Which of these 11 crystals of space group Cm that contain arsenic reaches a band gap of 1.334 eV, to within 0.040 eV? Candidates were calculated one by one, r2SCAN in GPAW. Mean atomic mass is available for all candidates beforehand:

```
candidate       mean atomic mass (u)
In4SbAs3                       100.7
TaNbMo2As8                      88.8
Ga2InBi2As                     124.5
AlGa3InSb4As                    91.3
AlIn6As5P2                      82.3
Ga8As7P                         69.6
Al4Sb2AsP                       57.2
Ga4SbAs3                        78.2
Al3InSb3As                      79.5
Al4SbAs3                        56.8
Al3GaIn2Sb2As4                  77.0
```

The choice is guided by earlier results for crystals of space group Cm that contain arsenic, where a higher mean atomic mass mostly came with a smaller band gap. Starting with Ga8As7P, the band gap comes out as 1.101 eV. Below target, so the next candidate has a lower mean atomic mass: Al4Sb2AsP at 57.2 u. It gives 0.880 eV. Al4Sb2AsP goes the wrong way relative to the trend. Mean atomic mass alone does not decide the outcome. Since the value is too low, a lower mean atomic mass is needed. Al4SbAs3, with 56.8 u, gives 1.345 eV. This crystal meets the target within the tolerance. Total: three runs.